Finding the strain along [001] under uniaxial stress at which ScInN2 (P-4m2) reaches a target maximum zone-centre phonon frequency without LO shift

Sought: the strain along [001] under uniaxial stress that brings the maximum zone-centre phonon frequency without LO shift of ScInN2 (P-4m2) to 594.6 cm⁻¹, within 0.4 cm⁻¹. Each run uses PBEsol in Quantum ESPRESSO 7.5. The available settings are -1.2, 0, +1.2 and +2.4 %. No other setting can be run.

The first run, at 0 %, gives 588.9 cm⁻¹.

That lies below the target. To find the direction, a second run is made at +2.4 %, and it gives 594.4 cm⁻¹. That result is within the tolerance, and the search stops after two runs.